The aim is to find, among 13 crystals that contain cobalt, a crystal whose maximum zone-centre phonon frequency without LO shift is 308.31 cm⁻¹ within 3.00 cm⁻¹. Each candidate is calculated in turn with MACE-MPA-0 in MACE 0.3.16. The candidates and their known mean atomic masses are listed below.

| candidate | structure | mean atomic mass (u) |
|---|---|---|
| CoIrRu | P3m1 | 117.4 |
| NbCo2Mo | Cmmm | 76.7 |
| CoNi4 | C2/m | 58.7 |
| FeCoCuPb | F-43m | 96.4 |
| Fe3CoNiPd | Amm2 | 65.3 |
| Fe7Co3NiPd3 | P4mm | 67.5 |
| Nb3Co2Ni2Si5 | Pmm2 | 54.5 |
| TiCoMo | Ima2 | 67.6 |
| CoCu | WC type | 61.2 |
| MnFe2CoPd8 | Pmm2 | 89.7 |
| MnCo6Pt | P4/mmm | 75.5 |
| Co2Cu | P-6m2 | 60.5 |
| TiCo2Ni | P4/mmm | 56.1 |

For crystals that contain cobalt, earlier results link the mean atomic mass to the maximum zone-centre phonon frequency without LO shift. Those with a higher mean atomic mass mostly have a lower maximum zone-centre phonon frequency without LO shift. The search makes use of this trend. Candidate 1 is FeCoCuPb. Its maximum zone-centre phonon frequency without LO shift is 165.82 cm⁻¹. The result is below the target. A lower mean atomic mass is chosen next: Nb3Co2Ni2Si5, with 54.5 u, which gives 307.27 cm⁻¹. This crystal meets the target within the tolerance. The search is complete.